At what biaxial strain in the (0001) plane does the volume per atom of AlAg (R-3m) reach 15.95 Å³, within 0.04 Å³? Calculations with PBEsol in GPAW answer the question. Runs were possible at a fixed set of values, namely -1.2, 0, +1.2 and +2.4 %.

The search begins at 0 %, which gives 16.22 Å³.

A known effect guides the next step: stretching a crystal usually gives it more volume. The value so far is too high. So the search moves to −1.2 %. That run gives 15.96 Å³. The value falls within the tolerance. With two runs, the search is complete.